Aim: find the share of Al replaced by Ga at which AlCdBiTe (R3m) has a lattice parameter a of 7.8621 Å, within 0.0006 Å, using r2SCAN in the unnamed plane-wave code. We can run at 0, 33.3, 66.7 and 100 % only.

First run at 66.7 %: 7.8661 Å. Too high. One run gives no direction, so the second is at 100 %, giving 7.8620 Å. With this result inside the tolerance, the search is complete. An interpolation between runs gives about 99.2 % for exactly 7.8621 Å.